Tuning the elastic constant C13 of AlH3 (R-3c) by pressure

This section determines, by calculation with PBEsol in Quantum ESPRESSO 7.5, the pressure that gives AlH3 (R-3c) an elastic constant C13 of 28.9 GPa to within 0.9 GPa. At settings other than 0, 1.5, 3, 4.5 and 6 GPa, no runs could be done.

The first run, at 0 GPa, gives 19.2 GPa. At the outermost setting the first result falls short of the target. The remaining candidates all lie on one side of it, so 1.5 GPa follows, with the result 24.1 GPa.

A straight line through the last two runs reaches the target at about 3.0 GPa. The nearest available setting is 3 GPa, which gives 28.6 GPa. Since this value satisfies the tolerance, the search terminates after three runs.